Finding the biaxial strain in the (001) plane that gives Fe3C2 (I4/mmm) a chosen density

Calculations with MACE-MPA-0 in MACE are used to find the biaxial strain in the (001) plane at which the density of Fe3C2 (I4/mmm) comes to 6.938 g/cm³, within 0.007 g/cm³. The choice is limited to 0, +0.5, +1 and +1.5 %, since these are the only settings at which runs can be made.

Starting at 0 %, the calculation gives 7.029 g/cm³. It is known that stretching a crystal usually lowers its density. As the value obtained so far is too high, the search moves to +0.5 %, and the result there is 6.990 g/cm³. Drawing a straight line through the two latest points puts the target at roughly +1.17 %. At +1 %, the nearest available setting, the result is 6.952 g/cm³. The result approached the target but fell short, so the search continues at +1.5 %, which gives 6.917 g/cm³. No setting reaches the target of 6.938 g/cm³. The neighbouring settings +1 % and +1.5 % give results on either side of it, but neither lies within the tolerance. The closer of the two is +1 %, with 6.952 g/cm³. A straight line between the two results crosses the target at about +1.20 %.